The question is this. Which of 11 crystals of 5 elements has a minimum direct gap of 1.590 eV, within 0.080 eV? The minimum direct gap is calculated for one candidate at a time, with WC in SIESTA 5.4.2. The formation energy of each candidate is known from earlier calculations. The values are listed below.

| candidate | formation energy (eV/atom) |
|---|---|
| SrZrHfPbO6 (F-43m) | -3.06 |
| SrHfTiPbO6 (F-43m) | -3.01 |
| BaSrHfTiO6 (Pmmm) | -3.49 |
| ScAlGaInO6 (R3) | -2.56 |
| ScGaInBN4 (P2/m) | -0.69 |
| BaSrZrTiO6 (Pmmm) | -3.44 |
| ScAlGaInSe6 (R3) | -0.87 |
| ZnCu2GeSe2S2 (Pmn2_1) | -0.35 |
| ScAlGaInS6 (R3) | -1.10 |
| ScAlGaInN4 (P2/m) | -0.96 |
| BaSrTiSnO6 (Pmmm) | -2.85 |

Earlier results suggest a rule that holds for crystals of 5 elements. Where the formation energy is higher, the minimum direct gap is mostly smaller. We follow this rule in choosing candidates. A first calculation, for ZnCu2GeSe2S2, gives a minimum direct gap of 0.263 eV. This is too low. The next candidate should have a lower formation energy. We take ScAlGaInO6, with a formation energy of -2.56 eV/atom. It gives 2.892 eV. On a linear estimate, the target corresponds to a formation energy of about -1.47 eV/atom. The nearest remaining candidate is ScAlGaInS6, with a formation energy of -1.10 eV/atom. It yields 1.573 eV. This crystal meets the requirement, and the search ends.